Target: an ionisation energy of 5.03 eV, within 0.02 eV, from a pool of 11 films with (11-20) faces that contain phosphorus. Each run covers one candidate, using PBE in Quantum ESPRESSO. For each candidate, the mean nearest-neighbour distance from earlier calculations is as follows.

| candidate | crystal structure | film | mean nearest-neighbour distance (Å) |
|---|---|---|---|
| Ga2AsP(11-20) | P3m1 | 7.9 Å | 2.3779 |
| AlIn4P5(11-20) | R3m | 6.2 Å | 2.4966 |
| Al2PN(11-20) | P3m1 | 3.5 Å | 1.9190 |
| In5As3P2(11-20) | R3m | 8.6 Å | 2.5980 |
| Al2In2SbP3(11-20) | – | 8 Å, Sb at the surface | 2.4332 |
| AlIn2AsP2(11-20) | P3m1 | 10.4 Å | 2.4773 |
| GaIn2As2P(11-20) | P3m1 | 6.3 Å | 2.5164 |
| Al2Ga3As3P2(11-20) | R3m | 6.0 Å | 2.4154 |
| AlInSbP(11-20) | P3m1 | 8.5 Å | 2.5133 |
| Hg2PBr(11-20) | R3m | 8.7 Å | 2.4779 |
| Ga3SbAsP(11-20) | P3m1 | 6.2 Å | 2.4613 |

Guiding the search is a trend seen earlier in films with (11-20) faces that contain phosphorus, whose members with a larger mean nearest-neighbour distance mostly show a lower ionisation energy.

The first candidate is AlIn2AsP2(11-20), with an ionisation energy of 5.27 eV.

With the result too high, we turn to In5As3P2(11-20), which has a larger mean nearest-neighbour distance (2.5980 Å). Result: 5.02 eV.

This crystal is the one sought, so the search ends after two runs.